Finding the biaxial strain in the (010) plane at which TiWO4 (Cmmm) reaches a target density of states at the Fermi level

For TiWO4 (Cmmm), which biaxial strain in the (010) plane brings the density of states at the Fermi level to 0.611 states/eV per atom? We accept a result within 0.005 states/eV per atom. Calculations are done with PBE, using VASP. The available settings are -2, -1, 0, +1 and +2 %. No other values can be run.

At 0 %, the first run gives 0.632 states/eV per atom.

Too high. With one point the direction is unclear. A second run at -1 % gives 0.611 states/eV per atom. The tolerance is met, and no further run is needed.